To find the biaxial strain in the (001) plane that brings the density of Mg4ZnO5 (I4/mmm) to 4.13 g/cm³ within 0.01 g/cm³, a series of rigid-ion Morse calculations was run in LAMMPS. Calculations are, however, available only at -1.2, 0, +1.2 and +2.4 %, so the answer must be drawn from these settings alone.

The first run, at −1.2 %, gives 4.34 g/cm³. It is known that stretching a crystal usually lowers its density. As the result obtained so far is too high, the search moves accordingly to 0 %, where the value is 4.27 g/cm³. A linear estimate from the last two points places the target near +2.4 %, so the next run is at +2.4 %, the closest setting available. It gives 4.14 g/cm³. The result lies within the tolerance, so no further runs are needed.

For reference, every run is gathered in the following table, arranged in the order in which it was made.

```
strain (%)  density (g/cm³)
−1.2                   4.34
0                      4.27
2.4                    4.14
```